## Looking through crystals of space group I-4 that contain oxygen to match a required Young's modulus

Among 12 crystals of space group I-4 that contain oxygen, the aim was to find one with a Young's modulus of 48.4 GPa, within 7.0 GPa. Each candidate was calculated separately with SevenNet-0 in SevenNet.

Earlier calculations had given the volume per atom for each candidate, as shown in the following table.

```
candidate  volume per atom (Å³)
K2BaGeO4                  20.98
SiGeSn2O8                 10.47
Lu2NbVO8                  11.89
Mg4SiGeO8                 12.12
LuYV2O8                   11.91
BaSrCuWO6                 13.58
HfSi2SnO8                  9.97
HfNbSi2O8                  9.85
LiPbBO4                   12.26
SiGeO4                    16.05
ZnAgPO4                   14.32
YV2InO8                   11.88
```

The choice was guided by earlier results for crystals of space group I-4 that contain oxygen, in which a larger volume per atom was mostly found together with a lower Young's modulus. The search began with HfSi2SnO8. Its Young's modulus came out as 227.0 GPa. The value was too high. The next candidate therefore had a larger volume per atom: SiGeO4, with 16.05 Å³, which gave 53.9 GPa. This crystal was therefore the one sought, found after two runs.